Density of AlGaO3 (Cm) as a function of biaxial strain in the (001) plane

We look for the biaxial strain in the (001) plane that brings the density of AlGaO3 (Cm) to 4.86 g/cm³. A deviation of 0.01 g/cm³ is allowed. The method is PBE, in VASP. Runs are possible only at -3, -2, -1 and 0 %.

Start at 0 %. The result is 4.66 g/cm³. The current value is too low. Physics tells us that stretching a crystal usually lowers its density. This points to −1 %, which gives 4.72 g/cm³. Draw a straight line through the last two results. It meets the target near −3.3 %. So the next run is at −3 %, which gives 4.86 g/cm³. The value lies within the tolerance, so we stop.